Which of 9 crystals of four elements has a minimum direct gap of 0.7 eV, to within 0.1 eV, is determined by calculating one candidate after another with PBE in VASP. The candidates are listed below together with their volume per atom, taken from earlier calculations.

```
candidate    structure  volume per atom (Å³)
LaLuAl2O6         Imm2                 10.68
Al4GaSbAs4         R3m                 24.88
RbPb2PBr2        P-6m2                 33.50
Ba2TaGaO6       P4/mmm                 13.66
TaSi2SbO8        I-4m2                 11.50
Zn2Cd3SeS4         R3m                 24.35
LuAl2BiO6          R32                 10.59
CaTi2PbO6         Cmcm                 12.02
La4HfTi3O14       R-3m                 13.40
```

Earlier results for crystals of four elements show that those with a larger volume per atom mostly have a smaller minimum direct gap. This was used to guide the choice of candidates.

The calculation for LaLuAl2O6, chosen as the first candidate, gives 4.5 eV.

With the result above the target, RbPb2PBr2 is selected next for its larger volume per atom of 33.50 Å³. This yields 0.3 eV.

A crystal with a smaller volume per atom is required because the result lies below the target. Al4GaSbAs4, with a volume per atom of 24.88 Å³, is calculated next and gives 0.2 eV.

The result for Al4GaSbAs4 moved away from the target, contrary to the rule of thumb, so the volume per atom alone does not determine the outcome. The search is continued. As the value falls short of the target, a candidate with a smaller volume per atom is chosen, namely Zn2Cd3SeS4 (24.35 Å³), which yields 0.6 eV.

This crystal is thus the one sought, and no further candidates were calculated. In total, four runs were made.